**AlPO4 (I-4): setting the band gap by biaxial strain in the (001) plane**

Using VASP 6.6.1 with r2SCAN, runs for AlPO4 (I-4) at different values of biaxial strain in the (001) plane are made until the band gap comes within 0.005 eV of 6.528 eV. We can run at -2.25, -1.5, -0.75 and 0 %, with nothing in between.

First run at 0 %: 6.487 eV. Since the opening run already used the extreme setting and fell short, the search can only move one way from here. Running -0.75 % next: 6.527 eV. This meets the tolerance. Search finished.